# A search of crystals that contain palladium for a specified maximum atomic spin moment

We sought, among 17 crystals that contain palladium, a crystal with a maximum atomic spin moment of 3.891 μB to within 0.100 μB. Candidates were calculated one after another with PBE using the unnamed code.

The following table gives the density of states near the Fermi level of the candidates, taken from earlier calculations.

```
candidate  structure  DOS within 0.2 eV of the Fermi level (states/eV per atom)
Ni2Pd2Pt3        R3m                                                      1.606
CoNi6Pd       P4/mmm                                                      1.408
FeCo2Pd         P4mm                                                      0.852
Co3Ni2Pd2       I4mm                                                      1.300
NiAgAuPd          Cm                                                      1.000
MnPd2Ge      Heusler                                                      0.517
FeCoNiPd        P4mm                                                      0.941
FePd            C2/m                                                      0.690
GdPdRuSi2      I-4m2                                                      0.499
MnPd            R-3m                                                      0.716
Mn2Pd          P-3m1                                                      0.961
MnFePd6        Fm-3m                                                      0.814
MnCo2Pd         P4mm                                                      0.713
CoPd            C2/m                                                      1.176
Co3Ni2Pd2        R3m                                                      1.310
FePd3           Pmmm                                                      0.769
Fe4Co3Pd      P4/mmm                                                      0.949
```

Earlier results establish a tendency within crystals that contain palladium: those with a higher density of states near the Fermi level mostly have a smaller maximum atomic spin moment. The candidates were chosen with this in mind.

The calculation for GdPdRuSi2, taken first, gives 6.981 μB. To lower the result, we selected a crystal with a higher density of states near the Fermi level: CoPd, at 1.176 states/eV per atom. Its calculation yields 1.968 μB. Linear estimation from the two most recent results points to a density of states near the Fermi level of about 0.916 states/eV per atom. Among the remaining crystals, FeCoNiPd, with 0.941 states/eV per atom, is closest and gave 2.784 μB. A straight line through the two most recent results meets the target at a density of states near the Fermi level near 0.622 states/eV per atom. The nearest remaining candidate, FePd with 0.690 states/eV per atom, gives 2.940 μB. To raise the result, we selected a crystal with a lower density of states near the Fermi level: MnPd2Ge, at 0.517 states/eV per atom. Its calculation yields 3.858 μB. This agrees with the target of 3.891 μB within the tolerance, so this crystal is the one sought, identified after five runs.